Dependence of the lattice parameter c of TaGaCu4O8 (I-4m2) on pressure

This section finds the pressure giving TaGaCu4O8 (I-4m2) a lattice parameter c of 9.4895 Å, within 0.0500 Å, using PET-OMat-S calculations in UPET. Calculations are available only at 0, 2, 4, 6 and 8 GPa.

Starting value: 10.5289 Å at 0 GPa. The current value is too high. Since pressure usually shortens the lattice parameters, the next setting is 4 GPa, which gives 9.8056 Å. Fitting a straight line to the last two results puts the target near 5.7 GPa. The run at 6 GPa, the closest available setting, gives 9.6296 Å. A straight line through the last two runs reaches the target at about 7.6 GPa. The nearest available setting is 8 GPa, which gives 9.5028 Å. This is within the tolerance, and the search ends.